In this exercise, we look for the strain along [100] under uniaxial stress at which Pb2TeS (P4/mmm) has a density of 7.485 g/cm³, to within 0.004 g/cm³. The calculations use MACE-MPA-0 in MACE. In this exercise, calculations are limited to -1.5, -0.75, 0, +0.75 and +1.5 %.

We start at 0 % and get 7.504 g/cm³. At this point the result is too high, and stretching a crystal usually lowers its density. The search therefore continues with +1.5 %, which yields 7.463 g/cm³. A linear estimate based on the last two runs points to about +0.70 %. We take the nearest available setting, +0.75 %, which gives 7.483 g/cm³. This is within the tolerance, so the search ends here.